PBEsol calculations with the unnamed plane-wave code locate the strain along [100] under uniaxial stress giving SiGeO4 (Cmmm) a maximum zone-centre phonon frequency without LO shift of 852.5 cm⁻¹ (tolerance 2.0 cm⁻¹). Calculations are available only at -2.4, -1.2, 0, +1.2 and +2.4 %.

A first calculation at 0 % yields 870.8 cm⁻¹.

This is too high, and one run does not show the direction, so a second run follows at -2.4 %. It gives 900.2 cm⁻¹.

From a straight line through the last two points, the target lies near +1.5 %. The run at +1.2 %, closest to it, yields 861.0 cm⁻¹.

The linear estimate is about +2.0 %. Its nearest available setting, +2.4 %, returns 853.8 cm⁻¹.

With this result within tolerance, the search for 852.5 cm⁻¹ ends.